This search goes through 9 crystals of space group Fm-3m, one at a time, until one shows a density of states near the Fermi level of 0.800 states/eV per atom within 0.020 states/eV per atom. Method: PBE in FLEUR. Relaxation was done separately, with PBEsol, ahead of these calculations. For guidance, the known mean atomic mass of all candidates:

```
candidate,mean atomic mass (u)
Sr2TiNbO6,41.2
V2SnPbO6,52.4
MnFePd6,93.7
Li3Cd,33.3
Hg3Sb,180.9
Fe3Pb,93.7
MnFeNi6,57.9
MnFePt6,160.2
La2TiFeO6,47.8
```

For crystals of space group Fm-3m, earlier calculations found a higher density of states near the Fermi level mostly where the mean atomic mass is higher. The next candidate is picked on that basis. Li3Cd is calculated first and gives 0.441 states/eV per atom. To raise the result, the next crystal has a higher mean atomic mass: MnFePd6, at 93.7 u. Its calculation gives 0.794 states/eV per atom. The search ends here, with this crystal as the answer.